This search determines which of 12 crystals of space group R-3m reaches a band gap of 2.690 eV within 0.100 eV. The band gap is obtained with HSE06 in VASP 6.6.1, for one candidate per run. Structural relaxation was performed separately, with PBE.

The mean atomic mass of each candidate is already known and is listed below.

\begin{tabular}{lr}
\hline
candidate & mean atomic mass (u) \\
\hline
SnPbSe2 & 120.96 \\
Hg2TeS & 140.21 \\
TlSbTe2 & 145.34 \\
ScGaN2 & 35.67 \\
ZnPbS2 & 84.17 \\
ZrSi5N8 & 24.55 \\
Hf3Si3N8 & 52.27 \\
AgHF2 & 36.72 \\
PbSnS2 & 97.51 \\
RbKSn2O3 & 58.57 \\
Hg2SeS & 128.05 \\
K4ZnP2 & 40.53 \\
\hline
\end{tabular}

Earlier results for crystals of space group R-3m show that those with a higher mean atomic mass mostly have a smaller band gap. This guides the choice of candidates.

Candidate 1: Hg2TeS. Calculated band gap: 0.000 eV. The value is too low. Hf3Si3N8, with its lower mean atomic mass of 52.27 u, is calculated next and yields 2.482 eV. Linear estimate: target at mean atomic mass ≈ 44.90 u. Nearest remaining candidate: K4ZnP2, mean atomic mass 40.53 u. Result: 1.583 eV. The result for K4ZnP2 moved away from the target, contrary to the rule of thumb. Mean atomic mass therefore does not determine the outcome alone. The search continues. Since the value falls short of the target, the search moves to a lower mean atomic mass. ZrSi5N8, at 24.55 u, gives 2.911 eV. Joining the last two results by a straight line gives a mean atomic mass of about 27.21 u for the target. The closest candidate left is ScGaN2, at 35.67 u, which yields 2.708 eV. This crystal meets the criterion, which concludes the search.